Finding the biaxial strain in the (0001) plane at which ZrTi2 (P6/mmm) attains a chosen volume per atom

This section concerns the biaxial strain in the (0001) plane needed for the volume per atom of ZrTi2 (P6/mmm) to reach 18.70 Å³, within a tolerance of 0.02 Å³. I ran PBEsol calculations in GPAW at successive settings. Calculations can be carried out only at the following settings: 0, +0.5, +1 and +1.5 %.

My first run used 0 % and gave a value of 18.58 Å³.
Given that stretching a crystal usually gives it more volume, and that the value so far was too low, the appropriate next setting was +1 %. At this setting I found 18.83 Å³.
From a linear estimate through the last two points, the target should lie at roughly +0.48 %. I chose +0.5 % as the nearest available setting, which gave 18.71 Å³.
This lies within the tolerance around the target of 18.70 Å³, so I ended the search after three runs.

For reference, I give every run in the following table, in the order in which it was performed.

```
strain (%)  volume per atom (Å³)
0                          18.58
1                          18.83
0.5                        18.71
```